The question is at what biaxial strain in the (100) plane the mean nearest-neighbour distance of Ta3VO10 (Pm) equals 1.8650 Å, give or take 0.0020 Å. Each run is a PBEsol calculation in VASP. Calculations can be done at -1.5, -0.75, 0, +0.75 and +1.5 % and at no other setting.

Run one is at 0 % and yields 1.8580 Å. The value so far is too low. Since stretching a crystal usually moves its atoms apart, the next setting to try is +0.75 %. It gives 1.8700 Å. This search comes up empty. The results for 0 % and +0.75 %, which are next to each other, bracket 1.8650 Å, but neither is within the tolerance. +0.75 % gets closest, at 1.8700 Å. A straight line between them crosses the target at roughly +0.44 %.